At which biaxial strain in the (001) plane does the volume per atom of NbAl3 (I4/mmm) come to 15.803 Å³, within 0.040 Å³? We answered this with PBEsol calculations in GPAW 26.7.0. Only 0, +0.75, +1.5 and +2.25 % are available as settings for the runs.

The first run, at 0 %, gives 15.683 Å³. The current result is too low. Because stretching a crystal usually gives it more volume, the search moved to +1.5 %, which gave 16.070 Å³.

A straight line through the last two runs reaches the target at about +0.47 %. The nearest available setting is +0.75 %, which gives 15.876 Å³. 0 % and +0.75 % are adjacent settings, and the target of 15.803 Å³ falls between their results. Neither result lies within the tolerance. The search therefore ends without a match. The nearest result is 15.876 Å³, from +0.75 %. By linear interpolation, the target would be reached near +0.47 %.